Problem: which of 15 crystals of space group Cmmm has a formation energy of −0.533 eV/atom, within 0.100 eV/atom? The formation energy is calculated with r2SCAN in VASP 6.6.1, one candidate at a time.

From earlier calculations, the candidates have the mean nearest-neighbour distances shown in the table.

| candidate | mean nearest-neighbour distance (Å) |
|---|---|
| ZrSi3O8 | 1.75 |
| Li3SbTe4 | 2.99 |
| Co3RuSi8 | 2.31 |
| TaNb3O8 | 2.00 |
| Lu3NbO7 | 2.07 |
| La4PtO8 | 2.14 |
| HfW7N8 | 2.11 |
| La4PdO8 | 2.14 |
| WSiGe | 2.62 |
| Al4CoCu2Pt | 2.53 |
| TaMo | 2.75 |
| Sr2Cl2O | 2.71 |
| La4NiO8 | 2.09 |
| ZrNb5N6 | 2.19 |
| Al3Pt5 | 2.60 |

Among crystals of space group Cmmm, a larger mean nearest-neighbour distance has mostly gone with a higher formation energy in earlier results, so the search uses this as a guide.

Starting with Al3Pt5, the result is −0.964 eV/atom.

Too low. Next is Sr2Cl2O, chosen for its larger mean nearest-neighbour distance of 2.71 Å, and it gives −2.749 eV/atom.

This is a step in the wrong direction: Sr2Cl2O does not follow the rule of thumb, showing that mean nearest-neighbour distance is not the only factor. The search continues. Since the value is too low, the search moves to a larger mean nearest-neighbour distance. The choice is Li3SbTe4 (2.99 Å), which gives −0.580 eV/atom.

Since this result meets the target within the tolerance, this crystal is the answer.